# Finding the biaxial strain in the (0001) plane at which AlGa2As2P (P3m1) reaches a target minimum direct gap

We look for the biaxial strain in the (0001) plane that brings the minimum direct gap of AlGa2As2P (P3m1) to 1.299 eV (tolerance 0.020 eV), using G0W0@PBE in VASP. A prior relaxation with PBE supplies the structures used here. Runs are possible only at -1, -0.5, 0, +0.5 and +1 %.

Starting at 0 %, the calculation returns 1.504 eV. That is too high. One run does not show which way to go, so a second run follows at +1 %. It gives 1.304 eV. That is within the tolerance. The search ends after two runs.